Task: find the biaxial strain in the (001) plane at which BaNaZrBiO6 (F-43m) has a minimum direct gap of 3.094 eV, within 0.010 eV. The runs use HSE06@PBE in GPAW 26.7.0. Before these calculations, the structures were relaxed with PBEsol. The choice of setting is limited to -0.5, 0, +0.5 and +1 %.

The calculation at 0 % comes first. It gives 3.195 eV. This is too high. One run does not show which way to go. So a second run is made at +0.5 %. It gives 3.095 eV. This is within the tolerance of the target value. We stop here after two runs.